At which share of Ta replaced by Nb does the lattice parameter c of TaSi2 (P6_222) come to 6.6167 Å, to within 0.0005 Å? We answer this question with PET-OMat-S calculations in UPET 0.3.1. Only the settings 0, 33.3, 66.7 and 100 % may be used for runs. Intermediate values are not accessible.

At 33.3 %, the initial run gives 6.6118 Å. This is too low. With a single run the direction is not yet known, so a second run is made at 100 %. It gives 6.6181 Å. Between 33.3 % and 100 % the target must be crossed. Accordingly we calculate at 66.7 % and find 6.6168 Å. The result is within the tolerance, so the target of 6.6167 Å is met and no further runs are needed.